Sought: one of 13 crystals of space group Cm with a mean nearest-neighbour distance of 2.20 Å, within 0.04 Å. Candidates are calculated one at a time with PBE in GPAW. Known mean atomic mass of the candidates:

| candidate | mean atomic mass (u) |
|---|---|
| AlIn5Sb6 | 111 |
| Si6GeSnC8 | 28 |
| SnC | 65 |
| GeSnSb2Te5 | 119 |
| TaNb5C5 | 64 |
| YSc4AlN6 | 32 |
| In2SiGeO7 | 40 |
| Hf2Ti3B2C3 | 56 |
| Ga3AlAs4 | 67 |
| Al2CuAg | 56 |
| AlGa2InSbAs3 | 78 |
| GePb4C3 | 117 |
| Al2GaIn2As5 | 73 |

For crystals of space group Cm, earlier results link a higher mean atomic mass to a larger mean nearest-neighbour distance in most cases. The choice follows this rule. First candidate: Ga3AlAs4. Its mean nearest-neighbour distance comes out as 2.49 Å. This is too high, so the next candidate has a lower mean atomic mass: YSc4AlN6, with 32 u. It gives 2.21 Å. This meets the target within the tolerance, so the search ends here with this crystal.